Choice of the biaxial strain in the (010) plane for a prescribed density of Ga2AsP (Cm)

At which biaxial strain in the (010) plane does Ga2AsP (Cm) attain a density of 4.559 g/cm³ (tolerance 0.010 g/cm³)? This is addressed with PBEsol calculations performed in VASP. Calculations are available only at the following settings: 0, +1.2, +2.4 and +3.6 %.

The first run, at 0 %, gives 4.727 g/cm³. The result so far is too high. Given that stretching a crystal usually lowers its density, +1.2 % is chosen next and yields 4.642 g/cm³.

The linear estimate is +2.4 %. The nearest setting, +2.4 %, is calculated next and gives 4.557 g/cm³. This lies within the tolerance, and the search ends.